## Searching crystals of the ReO3 type for a target mean nearest-neighbour distance

Which of these 10 crystals of the ReO3 type has a mean nearest-neighbour distance of 2.639 Å, to within 0.020 Å? We find out by calculating candidates one after another with PBE in Quantum ESPRESSO.

Here is the known mean atomic mass for every candidate.

| candidate | mean atomic mass (u) |
|---|---|
| YF3 | 36 |
| ReO3 | 59 |
| WS3 | 70 |
| BiF3 | 66 |
| MoO3 | 36 |
| WSe3 | 105 |
| WO3 | 58 |
| AlF3 | 21 |
| ScBr3 | 71 |
| Cu3N | 51 |

Within crystals of the ReO3 type, the mean nearest-neighbour distance is mostly larger when the mean atomic mass is higher, based on earlier results. We lean on that here. We start with MoO3. Its mean nearest-neighbour distance is 1.908 Å. That is too low, so we move to a crystal with a higher mean atomic mass: ScBr3, at 71 u. It gives 2.651 Å. That matches the target of 2.639 Å, and the search ends with this crystal.